Matching a desired formation energy within crystals that contain niobium

Which of 12 crystals that contain niobium has a formation energy of −1.6969 eV/atom, within 0.1000 eV/atom? To answer this, the formation energy is calculated candidate by candidate at the SevenNet-0 level using SevenNet.

The candidates are listed below together with their mean nearest-neighbour distance, as obtained in earlier calculations.

| candidate | structure | mean nearest-neighbour distance (Å) |
|---|---|---|
| NaNbO2 | P-3m1 | 2.2070 |
| SrLi2TaNbO7 | P4/mmm | 2.0580 |
| Nb4CN3 | Pmmm | 2.1957 |
| Sr2NbRuO6 | P4/mbm | 2.1161 |
| TaNb2P3 | P-3m1 | 2.5313 |
| Nb2Au3 | I4/mmm | 2.9196 |
| Nb5Pt2Mo | P-4m2 | 2.6520 |
| ZrNb5N6 | Cmmm | 2.1857 |
| Zr3Nb3Hg2 | P321 | 2.7807 |
| Na4Ta3NbO12 | Im-3m | 2.1566 |
| Nb3In | Pm-3n | 2.7484 |
| Zr2TiNbO8 | I-4 | 1.9645 |

Earlier results for crystals that contain niobium indicate that those with a larger mean nearest-neighbour distance mostly also have a higher formation energy, and this trend guides the choice of candidates.

The initial calculation, for SrLi2TaNbO7, returns a formation energy of −2.7403 eV/atom.

Since the result lies below the target, the next candidate should have a larger mean nearest-neighbour distance. The choice is NaNbO2 (2.2070 Å), giving −1.6803 eV/atom.

This crystal thus satisfies the target, and the search ends after two runs in total.